The minimum direct gap of PbTiO3 (P4mm) versus the biaxial strain in the (001) plane, and where it meets the target

Using PBE in CP2K, I searched for the biaxial strain in the (001) plane at which PbTiO3 (P4mm) has a minimum direct gap of 2.52 eV, within 0.04 eV. All calculations start from structures already relaxed with PBEsol. As for the grid, it covers -1, 0, +1 and +2 % and nothing in between, since no other settings could be run.

A first run at 0 % yields 2.12 eV.

That is too low, and one run doesn't show which way to go, so the second run is at +2 %. It gives 1.77 eV.

On the other side, at −1 %, the result is 2.52 eV.

Close enough: the result is within tolerance, and three runs were needed in total.